Which thickness of a hydrogen-capped film with (11-20) faces gives SiGe (wurtzite) the wanted electron affinity

At which thickness of a hydrogen-capped film with (11-20) faces does SiGe (wurtzite) reach an electron affinity of 2.90 eV, to within 0.02 eV? This is settled by MS2 calculations run in GPAW. Structures were relaxed beforehand with r2SCAN. We can run at 5.9, 7.9, 9.9 and 11.9 Å, with nothing in between.

A first run is made at 5.9 Å and gives 2.75 eV. Since the opening run already used the extreme setting and fell short, the search can only move one way from here. Running 9.9 Å next: 3.14 eV.

Since the results at 5.9 Å and 9.9 Å bracket the target, 7.9 Å is tried next and gives 2.91 eV. That is within tolerance, so the search stops here.

Below is the full list of runs, kept in the order in which they were done.

```
thickness (Å)  electron affinity (eV)
5.9                              2.75
9.9                              3.14
7.9                              2.91
```